# Screening sheets that contain hafnium for a given minimum direct gap

Here is how I searched 15 sheets that contain hafnium for a minimum direct gap of 0.693 eV, to within 0.060 eV. Each candidate was calculated separately with PBE in GPAW. Here is the mean nearest-neighbour distance for each candidate, taken from earlier calculations:

```
candidate    mean nearest-neighbour distance (Å)
HfSnSe3S                                    2.63
Hf2SnSe3S3                                  2.59
Hf2SeS3                                     2.58
Zr3HfS8                                     2.56
ZrHf3Te4Se4                                 2.75
HfTiSiGeTe8                                 2.71
ZrHf2SeS5                                   2.57
HfPtS4                                      2.46
HfBrN                                       2.35
Hf3SeS5                                     2.57
HfSe2                                       2.69
ZrHf2Se3S3                                  2.60
HfW2Se3S3                                   2.50
HfO2                                        2.12
ZrHfI2N2                                    2.46
```

The choice was guided by earlier results on sheets that contain hafnium: those with a larger mean nearest-neighbour distance mostly have a smaller minimum direct gap.

For Zr3HfS8, my first calculation, I got 1.177 eV. That was too high. I tried HfSnSe3S next, with a mean nearest-neighbour distance of 2.63 Å, which is larger, and found 0.627 eV. From a linear estimate based on the last two results, the target should be near a mean nearest-neighbour distance of 2.62 Å. The closest remaining candidate is ZrHf2Se3S3, at 2.60 Å, which gave 0.845 eV. In short, the search is over and nothing matched. The rule behind the search, together with what I have seen so far, puts the wanted mean nearest-neighbour distance between 2.60 Å and 2.63 Å. Not one of the candidates left to try lies between those values. Across three runs, the closest I came was HfSnSe3S, at 0.627 eV.